Finding the thickness of a film with (11-20) faces that gives AlGaBi2 (P3m1) the wanted ionisation energy

Question: at which thickness of a film with (11-20) faces does AlGaBi2 (P3m1) reach an ionisation energy of 4.746 eV, to within 0.020 eV? The answer comes from PBEsol calculations run in the unnamed code. We only have calculations at 4.5, 6.7, 8.9 and 11.2 Å, so those are the settings to choose from.

Starting at 11.2 Å, we get 4.382 eV. At the end of the range, the first run gave a value that is too low. That leaves settings on one side only. Next is 8.9 Å, which gives 4.454 eV. Since the last step helped but not enough, we push on to 6.7 Å, which gives 4.506 eV. Right direction, too small a step. A run further along, at 4.5 Å, comes out at 4.757 eV. That result is within the tolerance, which ends the search.